This search looks for the biaxial strain in the (001) plane that gives SrGa2As2 (P2_1/c) a density of 5.12 g/cm³, with a tolerance of 0.01 g/cm³. All runs use MACE-MPA-0 in MACE 0.3.16. The available settings are limited to -3, -2, -1 and 0 %.

At -1 %, the first result is 5.07 g/cm³. So far the value was too low. The next setting, -3 %, lies on the side indicated by the fact that stretching a crystal usually lowers its density. Its result was 5.18 g/cm³. A linear estimate points to roughly -1.9 %, so the next run is at the nearest setting, -2 %. It gives 5.13 g/cm³. The value is close enough to the target, so no further run is needed. The search took three runs.